Among 12 titanium vacancies in crystals that contain oxygen, which one has a defect formation energy of 13.66 eV to within 0.10 eV? I find out by calculating candidates one by one with MACE-MPA-0+D3(BJ), in MACE.

The following table collects the outward shifts of the neighbours of the candidates, taken from earlier calculations.

| candidate | crystal structure | defect | mean outward shift of neighbours (Å) |
|---|---|---|---|
| ZrTi3O8 | Cmmm | Ti vacancy (site 2 of 2), cell of 23 atoms | 0.16 |
| KLaTi2O6 | Amm2 | Ti vacancy, cell of 39 atoms | 0.07 |
| TiO2 | P4_2/mnm | Ti vacancy, cell of 23 atoms | 0.17 |
| BaSr2Ti3O9 | P-3m1 | Ti vacancy (site 1 of 2), cell of 29 atoms | 0.10 |
| Sr3Ti2O7 | I4/mmm | Ti vacancy, cell of 23 atoms | 0.06 |
| MgTi2CdO6 | R3 | Ti vacancy (site 2 of 2), cell of 39 atoms | 0.22 |
| Ti3GeO8 | P2/m | Ti vacancy (site 2 of 2), cell of 47 atoms | 0.12 |
| ZrTi2Pb3O9 | Cmm2 | Ti vacancy, cell of 29 atoms | 0.49 |
| BaSrTi2O6 | R3m | Ti vacancy (site 2 of 2), cell of 29 atoms | 0.21 |
| SrTiO3 | Amm2 | Ti vacancy, cell of 29 atoms | 0.07 |
| HfTi3O8 | Cmmm | Ti vacancy (site 2 of 2), cell of 23 atoms | 0.16 |
| Ba2TiO4 | I4/mmm | Ti vacancy, cell of 34 atoms | 0.25 |

For titanium vacancies in crystals that contain oxygen, earlier results show that a lower defect formation energy mostly comes with a larger outward shift of the neighbours. This guides my choice among the candidates. Beginning with the Ti vacancy in Sr3Ti2O7, I get 14.69 eV. Since the result lies above the target, I choose a candidate with a larger outward shift of the neighbours. It is the Ti vacancy in BaSr2Ti3O9 (0.10 Å), and the result is 13.97 eV. The linear estimate through the last two points is an outward shift of the neighbours of 0.12 Å. The nearest candidate still open is the Ti vacancy in Ti3GeO8, with 0.12 Å. The result is 13.74 eV. This is the crystal I was looking for.